The aim was to find the strain along [001] under uniaxial stress at which the density of TaAl (P4/mmm) reached 10.420 g/cm³ within 0.007 g/cm³. This was determined from PBEsol calculations in GPAW. The grid of settings comprised -1, 0, +1 and +2 % only.

The first run, at +1 %, gave 10.467 g/cm³.
The result was too high. It is known that stretching a crystal usually lowers its density. The search therefore moved to +2 %, and this run gave 10.415 g/cm³.
This was within the tolerance, and the search ended.
The setting at which exactly 10.420 g/cm³ would be reached, interpolated between the runs, was about +1.90 %.